## Screening films with (110) faces that contain chlorine for a target electron affinity

The question was which of 9 films with (110) faces that contain chlorine had an electron affinity of 1.3 eV, within 0.1 eV. I calculated the electron affinity for one candidate at a time with HSE06@PBE in GPAW 26.7.0. I used structures that had been relaxed beforehand with PBE. Earlier calculations had given the band gap for every candidate, listed below.

| candidate | crystal structure | film | band gap (eV) |
|---|---|---|---|
| K2BrCl(110) | P4/mmm | 9.8 Å | 5.716 |
| CsRbPtCl6(110) | F-43m | 11.0 Å | 3.321 |
| Cs2PbCl6(110) | Fm-3m | 11.5 Å | 2.546 |
| Li5I3Cl2(110) | – | 11 Å, Cl at the surface | 3.772 |
| BaCaCl4(110) | – | 10 Å, Ca at the surface | 5.650 |
| KCl(110) | CsCl type | 10.9 Å | 5.441 |
| Li2BrCl(110) | P4/mmm | 10.7 Å | 6.482 |
| RbKCl2(110) | P4/mmm | 19.7 Å | 6.025 |
| KNaCl2(110) | – | 8 Å, K at the surface | 5.582 |

For films with (110) faces that contain chlorine, a larger band gap had mostly gone with a smaller electron affinity in earlier results. I chose candidates with that in mind.

The search began with BaCaCl4(110), for which I got 1.9 eV. The result was above the target, so the next candidate needed a larger band gap. I chose RbKCl2(110) (6.025 eV), which gave 1.1 eV. The last two points, on a straight line, pointed to a band gap of about 5.931 eV. Among the remaining crystals, K2BrCl(110) with 5.716 eV was closest. It gave 1.3 eV. That matched the target of 1.3 eV within the tolerance, which made this crystal the answer.